This entry tracks a search over share of Ni replaced by Pd for In2Ni4CuAg (Pm). The target is a lattice parameter b of 4.5059 Å within 0.0100 Å, and each run uses PBEsol in SIESTA 5.4.2. Available settings for the runs: 0, 37.5, 62.5, 75 and 100 %, and no others.

Run 1, at 0 %, comes out at 4.2889 Å. With the starting run at the edge of the range and its value too low, all remaining candidates lie on one side. Result for 62.5 %: 4.4746 Å. From the last two runs, a linear estimate gives roughly 73 %. The closest setting that can be run is 75 %, and it yields 4.5049 Å. Close enough to 4.5059 Å. Done after three runs.